Worked exercise: screening crystals of space group R3m that contain nitrogen for a given minimum direct gap

We searched among 13 crystals of space group R3m that contain nitrogen for one with a minimum direct gap of 2.861 eV, within 0.200 eV, calculating the minimum direct gap of one candidate at a time with r2SCAN+rVV10 in VASP 6.6.1. All crystal structures had been relaxed beforehand with r2SCAN.

The known mean atomic mass of each candidate is given below.

```
candidate  mean atomic mass (u)
Li2HN                      7.22
Al2Ga3N5                  33.32
NaCNO                     16.25
Sc3GaInN5                 38.94
GaB4N5                    18.30
Ga3In2N5                  50.88
AlGa4P4N                  44.38
YSc3InN5                  40.86
AlB4N5                    14.03
YSc2Al2N5                 30.28
Sc3AlInN5                 34.67
YSc2Ga2N5                 38.83
AlB4P4N                   20.81
```

Among crystals of space group R3m that contain nitrogen, earlier results showed that the minimum direct gap was mostly smaller where the mean atomic mass was higher. The search followed this trend. The search started with Sc3GaInN5. Its minimum direct gap was 2.116 eV. Since the value was below the target, the search moved to a lower mean atomic mass with Al2Ga3N5, at 33.32 u, which gave 2.751 eV. This crystal fell within the tolerance, so the search was complete after two runs.